Which of 11 crystals of two elements has an effective hole mass of 1.26 mₑ, within 0.04 mₑ? We answer this by calculating the effective hole mass with PBEsol+D3(BJ) in GPAW 26.7.0, one candidate after the other. The crystal structures were relaxed beforehand with r2SCAN+D3(BJ), a different method from the one used for these values.

Earlier calculations give the band gap of each candidate, listed in the table below.

| candidate | band gap (eV) |
|---|---|
| HBr (Cmc2_1) | 4.711 |
| InSe (P-6m2) | 0.299 |
| TeBr2 (rutile) | 0.668 |
| CdI2 (P6_3mc) | 2.149 |
| SiSe2 (Ibam) | 1.646 |
| GaSe (C2/m) | 0.692 |
| SiBr4 (P2_1/c) | 4.120 |
| AsI3 (R-3) | 2.086 |
| InSe (C2/m) | 0.925 |
| GaSe (P6_3mc) | 0.870 |
| SnSe2 (CdI2 type) | 0.560 |

In earlier results for crystals of two elements, the effective hole mass has mostly been larger where the band gap is larger, so the band gap serves as a guide for picking candidates.

Our first calculation, for SiBr4, gives an effective hole mass of 2.63 mₑ. The target lies below this result, so the search continues with SiSe2, which has a smaller band gap of 1.646 eV. It yields 1.28 mₑ. This is the crystal the search was looking for.